**Finding the biaxial strain in the (001) plane at which CoNi2PdSi8 (Cm) reaches the wanted volume per atom**

The question here is at which biaxial strain in the (001) plane the volume per atom of CoNi2PdSi8 (Cm) reaches 13.840 Å³, within 0.020 Å³. I answered it with MACE-MPA-0 calculations in MACE. I should say that runs are possible at -1.6, -0.8, 0, +0.8 and +1.6 % and at nothing in between.

The first run, at 0 %, gave 13.993 Å³. The value so far is too high. Since stretching a crystal usually gives it more volume, the next setting belongs on the side that corrects this, so I tried −0.8 %, which gives 13.914 Å³. A linear estimate from the last two runs gives about −1.55 %. The next run was therefore at −1.6 %, the nearest available setting, with a result of 13.833 Å³. This result is close enough to 13.840 Å³, so no further runs are needed. The search took three runs in total.